Target: a volume per atom of 23.5 Å³ for TlBiS2 (R-3m), within 0.1 Å³. Setting to vary: pressure. Each value is calculated with PBEsol in GPAW. Runs are possible only at 0, 2, 4 and 6 GPa.

First run: 0 GPa. Result: 26.0 Å³. We try 2 GPa next, because the value is too high and pressure lowers the volume per atom. The run gives 25.0 Å³. Not far enough yet. The next run goes on to 4 GPa. It gives 24.2 Å³. A straight line through the last two runs reaches the target at about 5.7 GPa. The nearest available setting is 6 GPa. It gives 23.5 Å³. The tolerance is met, and no further run is needed.

The table lists all runs described above, in the order they were made.

```
pressure (GPa),volume per atom (Å³)
0,26.0
2,25.0
4,24.2
6,23.5
```